This section determines, by PET-MAD-S 1.6 calculations in UPET, the biaxial strain in the (001) plane that brings the strain normal to the plane of GaInSbAs (Pmm2) to 1.21 % within 0.20 %. Only the settings -2.4, -1.2, +1.2 and +2.4 % can be computed.

Starting at +2.4 %, the result is -2.38 %.

Present result: too low. Relevant relation: a crystal that is stretched in a plane usually gets thinner across it. Next setting: +1.2 %. Result at +1.2 %: -1.19 %.

From the last two runs a linear estimate gives about -1.2 %, so the next run is at -1.2 %, the nearest setting to it. It returns 1.17 %.

The deviation from 1.21 % is within the tolerance. The search is complete after three runs.